## Which of the crystals of space group C2/m has the wanted density

Goal: a density of 6.58 g/cm³, to within 0.20 g/cm³. The candidates are 10 crystals of space group C2/m. PW91 calculations in SIESTA 5.4.2 are run for one at a time.

The table lists the known mean atomic mass of each candidate:

```
candidate,mean atomic mass (u)
ScInO3,41.55
Na,22.99
TiZnO3,32.25
Al2O3,20.39
V2Cd2O7,39.88
Ta2Br,147.27
Cd6Se5S,91.78
Sn8Se5S3,90.04
Si2Ge,42.93
Cu3AuSn4,107.81
```

A rule from earlier results applies to crystals of space group C2/m. Those with a higher mean atomic mass mostly have a higher density. So the mean atomic mass guides the choice. The first candidate is Sn8Se5S3. Its density comes out at 5.48 g/cm³. The value is below the target. Next is Cu3AuSn4, with a higher mean atomic mass of 107.81 u. It gives 8.77 g/cm³. Draw a straight line through the last two results. It reaches the target near a mean atomic mass of 95.98 u. The closest remaining candidate is Cd6Se5S (91.78 u), which gives 6.58 g/cm³. The result matches 6.58 g/cm³ within the tolerance. The search among the crystals stops here.